Calculations with PBEsol in VASP determine the thickness of a film with (110) faces at which the ionisation energy of InCuSe2 (I-42d) comes to 5.025 eV, within 0.008 eV. The choice of setting is restricted to 6.1, 8.2, 10.2 and 12.2 Å.

First run: 12.2 Å, with 4.996 eV.

Since the first run, at an extreme setting, came out too low, only the settings on one side remain. Setting 10.2 Å follows and gives 5.028 eV.

This meets the target within the tolerance, and no further runs are needed.